For Mg2ZnO3 (Immm), the density should come to 4.60 g/cm³, within 0.01 g/cm³, and the task is to find the biaxial strain in the (010) plane that does this. Calculations are made with PBE in VASP 6.6.1. The setup allows runs at -2, -1, 0, +1 and +2 %, with no settings in between or beyond these.

Starting at 0 %, the calculation gives 4.58 g/cm³. The value so far is too low. Since stretching a crystal usually lowers its density, the next run moves to -1 %, which gives 4.63 g/cm³. Between -1 % and 0 % the result passes the target of 4.60 g/cm³, but neither of these two neighbouring settings lands within the tolerance. The nearest result is 4.58 g/cm³, from 0 %. A straight-line estimate puts the target at about -0.4 %.